At what strain along [001] under uniaxial stress does the mean nearest-neighbour distance of ZnSe (zinc blende) reach 2.4819 Å, within 0.0007 Å? Calculations with PET-OMat-S in UPET 0.3.1 answer this. No setting other than -3, -1.5, 0, +1.5 and +3 % is open for a run.

Starting at 0 % gives a value of 2.4853 Å. The last result was too high. The choice of the next setting follows from the fact that stretching a crystal usually moves its atoms apart. That setting is -3 %. It yields 2.4794 Å. By a straight line through the last two results, the target lies at about -1.7 %. -1.5 % is the nearest setting that can be used. It gives 2.4822 Å. That is within the allowed distance from 2.4819 Å. The search is complete.